Among 12 crystals that contain gallium, one with a mean nearest-neighbour distance of 2.377 Å within 0.030 Å is searched for. Each candidate is calculated in turn with MACE-MPA-0 using MACE.

The following table gives the mean atomic mass of each candidate, known in advance.

```
candidate            mean atomic mass (u)
Zn2GaNiSb2 (P-4m2)                   83.8
Ga4InSb4As (R3m)                     95.6
AlGaSe3 (Cc)                         66.7
TaGaO4 (Pmc2_1)                      52.4
Al3Ga2P5 (Imm2)                      37.5
Ga4Tl4Te6SeS (Amm2)                 123.3
Sr3NbGaO7 (I4mm)                     44.8
Ga8PN7 (Fm-3m)                       42.9
ScAl2GaO6 (I-42m)                    26.5
YAl3Ga2N6 (Cm)                       32.8
Ga4SbAs3 (P-43m)                     78.2
Al2Ga4SbAs2P3 (Cm)                   58.1
```

The choice is guided by a trend seen in earlier results for crystals that contain gallium: the mean atomic mass and the mean nearest-neighbour distance mostly rise together.

Ga4InSb4As is calculated first, giving 2.652 Å.

This is too high, so a crystal with a lower mean atomic mass is taken next: AlGaSe3, with 66.7 u. It gives 2.394 Å.

The crystal sought is thus identified after two runs.